Locating a given ionisation energy among films that contain nitrogen

The question addressed was which of 10 films that contain nitrogen would have an ionisation energy of 5.4 eV with a tolerance of 0.1 eV. Calculations with PBEsol in VASP were performed on one candidate at a time.

The following table records the band gap of the candidates, taken from calculations made earlier.

\begin{tabular}{lrrr}
\hline
candidate & crystal structure & film & band gap (eV) \\
\hline
Li3AgHN(001) & – & 10 Å, Ag at the surface & 1.128 \\
InN(110) & zinc blende & 7.1 Å & 0.648 \\
Ga3AlN4(010) & Cm & 4.7 Å & 1.463 \\
Li2ZrN2(10-11) & P-3m1 & 10.0 Å & 1.229 \\
ScAl2Ga3N6(10-10) & P31m & 9.7 Å & 2.276 \\
AlN(110) & zinc blende & 9.3 Å & 2.621 \\
Cs2NF(100) & Imm2 & 7.4 Å & 0.699 \\
ZnGeN2(100) & Pna2\_1 & 5.5 Å & 1.603 \\
B3PN2(11-20) & P3m1 & 6.9 Å & 0.183 \\
Sr4MgZnN4(100) & Cmmm & 10.8 Å & 0.193 \\
\hline
\end{tabular}

Earlier work on films that contain nitrogen had shown a general tendency for a larger band gap to accompany a higher ionisation energy, and the search followed this tendency.

The first candidate was B3PN2(11-20), whose ionisation energy came out as 4.9 eV. Being too low, the result led to the choice of InN(110), a crystal with a larger band gap of 0.648 eV, which yielded 5.4 eV. This result identified the crystal that had been sought, after two runs.